Share of La replaced by Y as a means of setting the density of La2O3 (P-3m1)

At which share of La replaced by Y does the density of La2O3 (P-3m1) reach 6.804 g/cm³, within 0.060 g/cm³? This was determined by PBEsol calculations in the unnamed plane-wave code. Results can be obtained at 0, 25, 50, 75 and 100 %, but not at intermediate or further settings.

The search begins at 75 %, where the result is 5.973 g/cm³. As the value falls short of the target and the direction is not yet known, the next run is placed at 25 %. It gives 6.530 g/cm³. A straight line through the last two runs reaches the target at about 0 %. The nearest available setting, 0 %, gives 6.779 g/cm³. With 6.779 g/cm³ at 0 %, the target of 6.804 g/cm³ is met after three runs.